Task: find the strain along [001] under uniaxial stress that brings the volume per atom of CdTe (zinc blende) to 36.351 Å³. The result may deviate by 0.009 Å³. We compute with PW91 in SIESTA 5.4.2. We can run the calculation at -1.6, -0.8, 0, +0.8 and +1.6 %, and at no other setting.

The search begins at 0 %. This gives 36.238 Å³. The value so far is too low. We know that stretching a crystal usually gives it more volume. The next setting is therefore +0.8 %. It gives 36.297 Å³. Draw a straight line through the last two points. It meets the target near +1.53 %. At +1.6 %, the closest setting, we get 36.356 Å³. This is close enough. The search is complete after three runs.